Calculations with revPBE in SIESTA are used to find the biaxial strain in the (100) plane at which InAuSn3 (Cc) has a density of 8.18 g/cm³. A deviation of up to 0.01 g/cm³ is accepted. The available settings are -0.5, 0, +0.5 and +1 %, and no others can be run.

The first setting is 0 %, and it gives 8.14 g/cm³. So far the result is too low. It is known that stretching a crystal usually lowers its density. This points to -0.5 % as the next setting, which gives 8.18 g/cm³. This is within the tolerance. The search is complete.